At which biaxial strain in the (0001) plane does ZrTiVN (P-6m2) reach a volume per atom of 13.36 Å³, within 0.03 Å³? We answer that by running PBEsol calculations in VASP 6.6.1. Keep in mind that the choices are -3, -2, -1 and 0 %. We can't do a run at any other setting.

First try: 0 %, which gives 13.94 Å³. So far the result is too high. The physics helps here: stretching a crystal usually gives it more volume. Following that, we pick -1 %, which comes out at 13.75 Å³.

A linear estimate based on the last two runs says about -3.1 %. The nearest setting we have is -3 %, giving 13.38 Å³. This is close enough to 13.36 Å³, within the tolerance, so the search is done after three runs.